**A target minimum direct gap: choosing among crystals that contain selenium**

Here the search runs over crystals, not settings: 11 crystals that contain selenium, each calculated in turn with B3PW91 in VASP 6.6.1, until one has a minimum direct gap of 0.82 eV within 0.10 eV. The structures themselves were relaxed with r2SCAN, not with the method used for the values. For guidance we use the mean atomic mass, which is known for all candidates:

| candidate | structure | mean atomic mass (u) |
|---|---|---|
| Cd6SeS5 | P3m1 | 76.14 |
| LaTaSe4 | Cmc2_1 | 105.96 |
| Sr2SeS | P4/mmm | 71.57 |
| Cu2ZnSnSe4 | I-42m | 78.38 |
| Ca2SeS | P4/mmm | 47.80 |
| BiSbSeO2 | Cmmm | 88.34 |
| In2CuAsSe2 | I-4m2 | 87.67 |
| HgCdSe2 | Cm | 117.74 |
| Cu2ZnSnSe4 | I-4 | 78.38 |
| Ga2Se3 | Imm2 | 75.27 |
| Zn6SeS5 | P3m1 | 52.63 |

We can use a trend from earlier results: in crystals that contain selenium, a higher mean atomic mass usually comes with a smaller minimum direct gap.

First comes Ca2SeS: 3.60 eV.

This lies above the target. A crystal with a higher mean atomic mass comes next, namely LaTaSe4 (105.96 u), and the result is 0.97 eV.

Too high. We pick a crystal with a higher mean atomic mass, HgCdSe2 (117.74 u), and get 0.91 eV.

This is the crystal we were looking for.